Using the unnamed code with PBEsol, the longitudinal speed of sound is calculated for one of 9 crystals that contain hafnium after another, until one comes within 0.100 km/s of 6.795 km/s. Here are the candidates together with their volume per atom, as found in earlier calculations.

| candidate | structure | volume per atom (Å³) |
|---|---|---|
| ZrHfAlN3 | I4mm | 10.7 |
| Hf2CrCN2 | P3m1 | 10.7 |
| Hf4TiN5 | I4/mmm | 11.1 |
| HfZn3Ga3 | R-3m | 17.4 |
| HfO2 | I4/m | 14.0 |
| Zr3HfN4 | P4/mmm | 11.7 |
| ZrHfN | Pmn2_1 | 15.4 |
| HfNbSi | P3m1 | 18.5 |
| HfTaAlC | P-6m2 | 15.0 |

In earlier results for crystals that contain hafnium, the ones with a larger volume per atom mostly had a lower longitudinal speed of sound. This serves as a guide for the search.

A first calculation for HfZn3Ga3 yields a longitudinal speed of sound of 4.435 km/s. The value falls short, so the search turns to Zr3HfN4, whose volume per atom is smaller at 11.7 Å³. Its result is 7.397 km/s. To bring the value down, a crystal with a larger volume per atom is needed. HfO2, with a volume per atom of 14.0 Å³, gives 4.539 km/s. Here the search comes to an end. Going by the rule that guided it and the results in hand, the crystal being sought would have a volume per atom between 11.7 Å³ and 14.0 Å³. None of the candidates still untried falls there. For reference, the closest result was 7.397 km/s, obtained for Zr3HfN4.